**Finding the strain along [1-100] under uniaxial stress that sets the minimum direct gap of Li2ZnCdP2 (R3m)**

Question: at which strain along [1-100] under uniaxial stress does the minimum direct gap of Li2ZnCdP2 (R3m) reach 0.82 eV, within 0.01 eV? We answer this with PBE+D3 calculations in CP2K 2026.2. Structure relaxation was done separately, with PBE. The list of possible settings is fixed: -4.5, -3, -1.5 and 0 %. Runs at other settings are not possible.

We start at 0 %. The result is 0.84 eV.

Run one sat at the edge of the available settings. The value it gave was too high. So the search can only move one way from here. Next up is -1.5 %, which gives 0.82 eV. That is within the tolerance of the target. The search ends here.